The question is at which isotropic strain the band gap of BeSe (zinc blende) reaches 3.02 eV, within 0.01 eV. We answer it with r2SCAN calculations in the unnamed plane-wave code. For this question, only the settings -4.88, -1.99, -1.56, 0 and +4.89 % are open to us in the runs.

At 0 %, the first calculation gives 3.12 eV.

That is too high. With one run we cannot tell which way to go, so a second run is made at +4.89 %. It gives 3.38 eV.

The last two runs, joined by a straight line, point to roughly −1.88 %. At −1.99 %, the nearest setting available, the result is 2.99 eV.

From a linear estimate through the two most recent runs, the target should lie at about −1.46 %. The next run is at −1.56 %, the nearest available setting, and gives 3.02 eV.

With this, the target of 3.02 eV is met within the tolerance, and the search stops.